## Ga3InTe2Se2 (P3m1): the biaxial strain in the (0001) plane for a given minimum direct gap

This search looks for the biaxial strain in the (0001) plane that gives Ga3InTe2Se2 (P3m1) a minimum direct gap of 1.03 eV ± 0.02 eV. The runs are made with r2SCAN+D4 in VASP. Before these calculations, all crystal structures had been relaxed with PBE+D3(BJ). The available settings are limited to -2.4, -1.6, -0.8 and 0 %.

The first run, at -2.4 %, gives 1.19 eV. The first run used an end setting. Its result is too high. So the remaining candidates all lie on one side. The run at -1.6 % comes next. It yields 1.02 eV. This lies within the tolerance. The search ends after two runs.